At which share of Ti replaced by Hf does the mean nearest-neighbour distance of Ti2SiGe (Pmmm) come to 2.6726 Å, within 0.0050 Å? Calculations with PBEsol, carried out in VASP 6.6.1, are used to answer this. The settings for which runs can be made are limited to 0, 25, 50, 75 and 100 %. Values between or beyond these cannot be calculated.

At 0 %, the first calculation yields 2.6151 Å.

The first run, at the extreme setting, gave a value that was too low, which leaves only one direction open. The run at 50 % comes next and yields 2.6717 Å. The result agrees with the target of 2.6726 Å within the tolerance, so the search is complete after two runs.